Among 17 crystals of space group R3, a crystal with a band gap of 3.21 eV (tolerance 0.20 eV) is sought. Each candidate is calculated separately with SCAN in GPAW. The geometries are those obtained from an earlier relaxation with r2SCAN. For guidance, the previously known mean atomic mass of each candidate is listed.

| candidate | mean atomic mass (u) |
|---|---|
| ZnCdSi2O6 | 33.00 |
| Si5Sn3 | 62.07 |
| AlIn3O6 | 46.74 |
| ZnCdGe2O6 | 41.90 |
| Sc3GaO6 | 30.06 |
| Al2GaInS6 | 43.09 |
| NaLiNb2O6 | 31.17 |
| ZnCdSn2O6 | 51.12 |
| KNaNb2O6 | 34.39 |
| Ge4P5N3 | 40.62 |
| Y2AlInO6 | 41.56 |
| AlGa2InO6 | 37.72 |
| Ge5Sn3 | 89.91 |
| YAlIn2O6 | 44.15 |
| Ge7Te6Se | 96.64 |
| Y3AlO6 | 38.97 |
| Co4Si3Ge | 49.08 |

In earlier results for crystals of space group R3, crystals with a higher mean atomic mass mostly had a smaller band gap, and this is used to direct the search. Candidate 1: AlIn3O6. Calculated band gap: 2.33 eV. To raise the result, AlGa2InO6 is chosen, whose mean atomic mass is lower (37.72 u). Its value is 3.28 eV. This is the crystal that was looked for. No further candidates are examined.